The strain along [0001] under uniaxial stress is varied until the calculated volume per atom of Li2TaCo3O8 (R-3m) comes within 0.010 Å³ of 9.479 Å³. All runs use PBEsol in VASP 6.6.1. Results may be obtained at -2, -1, 0, +1 and +2 %, but not at intermediate or other settings.

A first calculation at 0 % gives a value of 9.520 Å³. At this stage the result was too high. It is known that stretching a crystal usually gives it more volume. Accordingly, the search moved to −2 %, where the calculated value was 9.425 Å³.

A straight line through the last two runs reaches the target at about −0.9 %. The nearest available setting, −1 %, gives 9.473 Å³. This satisfies the tolerance. In total the search comprised three runs.

In order of execution, the runs were as follows.

\begin{tabular}{lr}
\hline
strain (\%) & volume per atom (Å³) \\
\hline
0 & 9.520 \\
-2 & 9.425 \\
-1 & 9.473 \\
\hline
\end{tabular}